The question addressed was which of 10 crystals of space group C2/m that contain silver attains a Debye temperature of 339.23 K, within 4.00 K. The Debye temperature was calculated successively for single candidates, using EAM with LAMMPS. For all candidates, the mean atomic mass was known beforehand. The values are given below.

| candidate | mean atomic mass (u) |
|---|---|
| Al5Ag | 40 |
| AgAu3Pd2 | 152 |
| Cu6Ag | 70 |
| Ni2AgAu | 106 |
| Co2Cu4Ag | 69 |
| AgAu3Pd4 | 141 |
| Mg2Ag5 | 84 |
| Ag2Pt3 | 160 |
| CuAgPd2 | 96 |
| Cu2AgPt | 108 |

For crystals of space group C2/m that contain silver, it was found earlier that the Debye temperature is mostly lower where the mean atomic mass is higher. This trend is used in selecting candidates.

1. The search was started with AgAu3Pd4. Its Debye temperature was found to be 213.66 K.
2. The value falls short of the target. Accordingly, Al5Ag, whose mean atomic mass is lower at 40 u, was calculated next and yielded 341.17 K.

The target of 339.23 K is thus met within the tolerance, and the search is concluded after two runs.